The minimum direct gap of Hf2SiSnO8 (I-4m2) as a function of biaxial strain in the (001) plane: work so far

At which biaxial strain in the (001) plane does Hf2SiSnO8 (I-4m2) reach a minimum direct gap of 4.99 eV, within 0.01 eV? We settle this with HSE06@PBE calculations done in GPAW. We did not relax the structures with the same method. They had been relaxed with PBE before these calculations. The calculations can be done at -3, -1.5, 0, +1.5 and +3 % and at no other settings.

At 0 %, the starting point, the result is 5.14 eV. This is too high. A single run says nothing about which way the value moves, so we tried −3 % as well and got 5.25 eV. The last two runs define a straight line that crosses the target at about +4.1 %. At +3 %, the closest setting we can use, the result is 4.99 eV. That result falls inside the tolerance, and the search ends after three runs.